## Biaxial strain in the plane normal to [001] required for a target shortest interatomic distance in InP (zinc blende)

Target: a shortest interatomic distance of 2.527 Å for InP (zinc blende), within 0.001 Å. Variable: biaxial strain in the plane normal to [001]. Method: PBEsol in the unnamed plane-wave code. Runs are available only at -3, -2.5, -2, -1.5, -1, -0.5, 0, +1, +1.5, +2, +2.5 and +3 %.

At 0 % the result is 2.545 Å.

Current result: too high. Because stretching a crystal usually moves its atoms apart, the search moves to -3 %. Result: 2.523 Å.

From a straight line through the two latest results, the target is expected near -2.45 %. At -2.5 %, the nearest setting available, the result is 2.527 Å.

The result lies within tolerance. Total: three runs.